Finding the pressure that gives SrSnBr4 (P4/nmm) a chosen change in volume per atom

We look for the pressure at which the change in volume per atom of SrSnBr4 (P4/nmm) reaches -6.2 % within 0.6 %, and answer this with r2SCAN+rVV10 calculations in VASP. The available settings are 1, 2, 3 and 4 GPa, and no others.

Our first run uses 4 GPa and returns -12.2 %. A first result below the target at the outermost setting leaves only one direction open. The search therefore turns to 3 GPa and finds -10.0 %. The last two runs, joined by a straight line, point to about 1.3 GPa. At 1 GPa, the nearest available setting, the result is -4.1 %. From a linear estimate through the last two runs, the target lies at about 1.7 GPa. The closest setting we can use is 2 GPa, which gives -7.3 %. The target of -6.2 % lies between the results for 1 GPa and 2 GPa, two neighbouring settings, but neither result falls within the tolerance. The closer of the two is 2 GPa, with -7.3 %. A straight line between both results reaches the target at about 1.7 GPa.